Calculations with PET-OMat-S+D3(BJ) in UPET 0.3.1 determine at which biaxial strain in the (110) plane the volume per atom of KMgP (P4/nmm) comes to 22.840 Å³ within 0.080 Å³. The available settings are limited to -4.5, -3, -1.5 and 0 %.

A first run at 0 % gives a value of 23.972 Å³.

We know that stretching a crystal usually gives it more volume. As the present value is too high, the search continues with -3 % and obtains 22.836 Å³.

This satisfies the tolerance, and the search concludes.